**The search for a specified maximum zone-centre phonon frequency without LO shift among crystals that contain sulfur**

Which of 9 crystals that contain sulfur has a maximum zone-centre phonon frequency without LO shift of 233 cm⁻¹, to within 9 cm⁻¹? To answer this, the maximum zone-centre phonon frequency without LO shift is calculated for one candidate at a time, with PET-OMAD-S in UPET. For each candidate we already know the mean atomic mass, as listed below.

| candidate | structure | mean atomic mass (u) |
|---|---|---|
| Pb7Te3Se3S | Cm | 150.16 |
| GaIn4CuS8 | F-43m | 60.64 |
| FeS2 | Pnnm | 39.99 |
| Li3PS4 | I-42m | 22.50 |
| TaVS5 | P-1 | 56.03 |
| YTi2S4I | P4/mmm | 54.97 |
| NaLaS2 | R-3m | 56.51 |
| InBiS | P3m1 | 118.62 |
| RbInS2 | I-42d | 66.10 |

For crystals that contain sulfur, previous results indicate that the maximum zone-centre phonon frequency without LO shift is mostly lower where the mean atomic mass is higher. The search makes use of this when choosing the next crystal. First, Li3PS4 is calculated, giving 531 cm⁻¹. As the result lies above the target, the next choice is Pb7Te3Se3S, with a higher mean atomic mass of 150.16 u. It gives 161 cm⁻¹. The last two results, taken on a straight line, point to a mean atomic mass of about 125.32 u. We therefore take InBiS, whose mean atomic mass of 118.62 u is nearest, and obtain 253 cm⁻¹. This brings the search to a close after three runs. The target was 233 cm⁻¹, and the results indicate that the wanted crystal should have a mean atomic mass between 118.62 u and 150.16 u. Since no untried candidate lies between these values, nothing further is computed. The best approach came from InBiS, at 253 cm⁻¹.